At which biaxial strain in the (110) plane does the in-plane stress of AlN (zinc blende) come to 6.52 GPa, within 0.70 GPa? This was determined from PET-OMAD-S calculations in UPET 0.3.1. Within this study, runs can be made at -1.6, -0.8, +0.8 and +1.6 % and at no other setting.

The first run, at -1.6 %, gives -7.06 GPa. At this stage the result was too low. It is known that more stretching needs more tensile stress, so -0.8 % was chosen next, giving -3.52 GPa.

From a straight line through the two most recent points, the target lies at roughly +1.47 %. At +1.6 %, the closest setting available, we obtain 6.59 GPa. Since this result is within the tolerance, no further runs were needed. In total, the search took three runs.